Adjusting share of Ga replaced by Al to reach a chosen mean nearest-neighbour distance in LiGaO2 (Pna2_1)

Goal for LiGaO2 (Pna2_1): find the share of Ga replaced by Al that gives a mean nearest-neighbour distance of 1.854 Å, to within 0.003 Å. Runs are done in VASP at the PBEsol level. The available settings are 0, 25, 50, 75 and 100 %, and no others can be run.

Starting at 75 %, the calculation gives 1.825 Å.

The value is below the target. To learn the direction, 100 % is tried next and gives 1.820 Å.

The result moved the wrong way. At 50 %, on the other side, it is 1.832 Å.

Not yet at the target, though the trend is right. At 25 % the result is 1.856 Å.

This meets the target of 1.854 Å. Search ends.

An interpolated estimate for exactly 1.854 Å is about 27.1 %.